# The maximum zone-centre phonon frequency without LO shift of crystals of three elements: a targeted search

Aim of this experiment: find, among 13 crystals of three elements, one with a maximum zone-centre phonon frequency without LO shift of 488.30 cm⁻¹ (tolerance 20.00 cm⁻¹). Method: MACE-MPA-0 in MACE, one candidate after the other.

For each candidate, the bulk modulus is known from previous calculations, as listed here.

```
candidate  structure  bulk modulus (GPa)
Cd3Hg2Te5        R3m               34.54
GaCuO2      P6_3/mmc              131.00
HfW5N6         P-31m              437.99
Mn2CoNi       P4/mmm              161.29
HfNiSi4         R-3m              110.20
VMoSi4          F222              217.27
ScAl3O6        P-3m1              195.74
MnAl2Mo3        P4mm              180.02
BaAu4P2         R-3m               70.26
Hf3NbN4         Pmmm              273.05
Mn5CdSe6        C2/m               58.64
Ga5AsP4         Imm2               79.31
Fe9NiPd2      P4/mmm              177.87
```

Among crystals of three elements, a higher bulk modulus mostly goes with a higher maximum zone-centre phonon frequency without LO shift, as earlier results show. We use this to choose which candidate to calculate. Run 1: Mn5CdSe6, which gives 179.97 cm⁻¹. Since we are below the target, we move to a higher bulk modulus. VMoSi4, at 217.27 GPa, gives 425.42 cm⁻¹. Joining the two latest results by a straight line, we expect the target near a bulk modulus of 257.91 GPa. We take Hf3NbN4, whose bulk modulus of 273.05 GPa is nearest, and obtain 494.48 cm⁻¹. The search is complete: this is the crystal we were after, found after three runs.